Among 9 crystals that contain carbon, a crystal is sought whose density is 5.08 g/cm³ ± 0.40 g/cm³. Candidates are calculated one by one with PBE in VASP 6.6.1. The mean atomic mass of each candidate, known beforehand, is given in the table.

<table>
<tr><th>candidate</th><th>structure</th><th>mean atomic mass (u)</th></tr>
<tr><td>CoC</td><td>zinc blende</td><td>35.47</td></tr>
<tr><td>Ba2MgAlC6N6</td><td>Fm-3m</td><td>30.13</td></tr>
<tr><td>W2C3</td><td>P-4m2</td><td>80.74</td></tr>
<tr><td>Hf8C4N3</td><td>R-3m</td><td>101.20</td></tr>
<tr><td>MgAlC2N2</td><td>C2/m</td><td>17.22</td></tr>
<tr><td>Sn4C</td><td>P-3m1</td><td>97.37</td></tr>
<tr><td>Si3C2</td><td>P-6m2</td><td>21.66</td></tr>
<tr><td>GaC</td><td>wurtzite</td><td>40.87</td></tr>
<tr><td>TiC3</td><td>P6_3/mmc</td><td>20.98</td></tr>
</table>

Earlier results for crystals that contain carbon show that those with a higher mean atomic mass mostly have a higher density. This guides the choice of the next candidate.

Run 1: W2C3, 12.94 g/cm³. Since the value lies above the target, MgAlC2N2 is chosen for its lower mean atomic mass of 17.22 u. It yields 2.74 g/cm³. From a straight line through the two latest results, the mean atomic mass sought is about 31.79 u, so Ba2MgAlC6N6, whose mean atomic mass of 30.13 u is nearest among those remaining, is calculated next. It gives 2.69 g/cm³. Contrary to the guide, Ba2MgAlC6N6 moves the result away from the target. The mean atomic mass is therefore not the only factor, and the search goes on. Since the value lies below the target, GaC is chosen for its higher mean atomic mass of 40.87 u. It yields 5.24 g/cm³. This is the crystal sought. The search is complete after four runs.